MgTe (wurtzite): setting the minimum direct gap by changing the thickness of a film with (10-10) faces

At which thickness of a film with (10-10) faces does the minimum direct gap of MgTe (wurtzite) reach 2.844 eV, within 0.030 eV? Calculations with LDA in CP2K 2026.2 answer this. Before these calculations, the structures had been relaxed with r2SCAN. Only the values 4, 7.9, 11.9 and 15.8 Å can be sampled in the calculations.

The first run, at 11.9 Å, gives 2.294 eV.

The value is too low. With one run, the direction is not yet known. A second run at 4 Å gives 2.848 eV. This is within the tolerance of the target. The search ends here.